Search over biaxial strain in the (11-20) plane for a chosen volume per atom of LaCo5 (P6/mmm)

The volume per atom of LaCo5 (P6/mmm) was to be brought to 13.908 Å³, within 0.010 Å³, by choosing the biaxial strain in the (11-20) plane. Each run used PBEsol in VASP. Runs were possible only at -0.8, 0, +0.8 and +1.6 %.

The search started at 0 %, which gave 13.750 Å³.

The last value came out too low. As stretching a crystal usually gives it more volume, the appropriate side was clear, and +1.6 % produced 13.901 Å³.

The tolerance was met at this point, and the search for 13.908 Å³ was complete.